**Solution sheet: strain along [001] under uniaxial stress and the volume per atom of Al2Ga2SnO8 (C2/m)**

For Al2Ga2SnO8 (C2/m), the volume per atom should be 11.684 Å³, within 0.005 Å³. Which strain along [001] under uniaxial stress gives this? revPBE calculations in SIESTA 5.4.2 are used to find out. The choice of setting is limited to 0, +1, +2 and +3 %.

The first run is at 0 %. It gives 11.650 Å³.

So far the value is too low. Since stretching a crystal usually gives it more volume, we move to +1 %. The result is 11.685 Å³.

That is close enough. The search took two runs.